Using PET-OMat-S in UPET, we calculate the elastic constant C13 of 12 crystals that contain silicon one by one until one reaches 38.45 GPa within 5.00 GPa. Previous calculations supply the volume per atom for each candidate, listed here.

| candidate | volume per atom (Å³) |
|---|---|
| Si3Ge2Sn5 (R3m) | 28.8 |
| Ni2Pt2SiGe (P4mm) | 13.4 |
| ZrTaSiC (R3m) | 15.1 |
| SiSn (P6_3mc) | 28.0 |
| CoNi2PtSi2 (P3m1) | 11.8 |
| Ti3Nb3SiGe2 (P-62m) | 16.4 |
| Si12Sn3C (P3m1) | 21.1 |
| Fe6Si3SnPb2 (P3m1) | 15.7 |
| Co3Ni2Si10 (I4/mmm) | 12.9 |
| Si4GeC (P3m1) | 17.3 |
| Mg4TiSiO8 (P3m1) | 11.2 |
| Si3Ge4Pb (P3m1) | 24.4 |

Earlier work on crystals that contain silicon shows the elastic constant C13 mostly falling as the volume per atom rises, so candidates with a larger volume per atom are expected to have a lower elastic constant C13.

The search starts with Fe6Si3SnPb2 and yields 51.99 GPa. Since the value lies above the target, we choose a larger volume per atom and calculate Si4GeC (17.3 Å³), which gives 53.79 GPa. Contrary to the rule of thumb, Si4GeC takes the value further from the target. The volume per atom alone does not decide the outcome, and we continue. Since the value lies above the target, we choose a larger volume per atom and calculate Si12Sn3C (21.1 Å³), which gives 36.71 GPa. That matches the target of 38.45 GPa, and the search stops after three runs.